Goal: find among 11 crystals that contain oxygen one with a mean nearest-neighbour distance of 2.7448 Å within 0.0300 Å. Candidates are calculated one after another using PBE in VASP 6.6.1. Each candidate's mean atomic mass is known in advance:

| candidate | mean atomic mass (u) |
|---|---|
| GaInCu2O4 (P-3m1) | 47.0 |
| NiWO4 (P2/c) | 51.1 |
| Bi2O3 (P-3m1) | 93.2 |
| ZrHf2SnO8 (Amm2) | 57.9 |
| Zr2TiSiO8 (Cmmm) | 32.2 |
| KLiH2O2 (Amm2) | 13.3 |
| NbFeO4 (I-4m2) | 35.5 |
| Eu3InO (Pm-3m) | 117.3 |
| NaSb3O9 (P6/mmm) | 40.9 |
| Sr2HfSnO6 (C2/m) | 56.8 |
| Pb6Te5O (C2/m) | 158.1 |

Among crystals that contain oxygen, a higher mean atomic mass mostly goes with a larger mean nearest-neighbour distance. This is known from earlier results. The search uses it to pick candidates.

1. Starting candidate: KLiH2O2, with 1.3682 Å.
2. The value is too low, so the search moves to a higher mean atomic mass. Pb6Te5O has 158.1 u, and its result is 2.9527 Å.
3. That is too high. Next comes a crystal with a lower mean atomic mass: Eu3InO, at 117.3 u. It gives 2.7251 Å.

This is the crystal that was looked for. The search ends here.